The question is at which biaxial strain in the (001) plane the volume per atom of Ni3PtSi4 (Pm) equals 12.41 Å³, to within 0.01 Å³. It is answered by PBEsol calculations carried out in Quantum ESPRESSO. Runs are available only at the following settings: -1.5, -1, -0.5 and 0 %.

The first run is made at 0 % and gives 12.60 Å³. As stretching a crystal usually gives it more volume, a value that is too high indicates on which side to continue. The next run uses -1 % and yields 12.47 Å³. A straight line through the last two runs reaches the target at about -1.46 %. The nearest available setting is -1.5 %, which gives 12.41 Å³. The search is terminated: the tolerance is satisfied after three runs.